## Finding the right pressure for a chosen lattice parameter b in HfTi2NiSi4 (Pm)

The goal is a lattice parameter b of 3.7377 Å for HfTi2NiSi4 (Pm), give or take 0.0050 Å. The question is what pressure gets there. We use PBEsol calculations in VASP to find out. Runs were possible at a fixed set of settings only. These were 0, 5, 10, 15 and 20 GPa.

A first calculation at 10 GPa gives 3.8095 Å. That is too high. One run does not show which way to go, so we try 15 GPa. It gives 3.8266 Å. We went the wrong way. At 0 GPa, on the opposite side, the calculation gives 3.7361 Å. The value is within the tolerance. No further runs are needed. To hit 3.7377 Å exactly, the setting would be roughly 0.22 GPa, judging by interpolation between the runs.